**The density of NbZn2BiN4 (Pm) as a function of biaxial strain in the (010) plane**

The aim here is to find the biaxial strain in the (010) plane that gives NbZn2BiN4 (Pm) a density of 7.571 g/cm³, within 0.020 g/cm³. I ran the calculations with PBEsol in VASP. The settings are limited to -1.5, -0.75, 0, +0.75 and +1.5 %, so any run has to use one of them.

The first run, at 0 %, gave 7.736 g/cm³.

The value so far is too high. Since stretching a crystal usually lowers its density, I moved to +1.5 %, which gave 7.572 g/cm³. Since this lies within the tolerance, no further runs were needed. The search took two runs in total.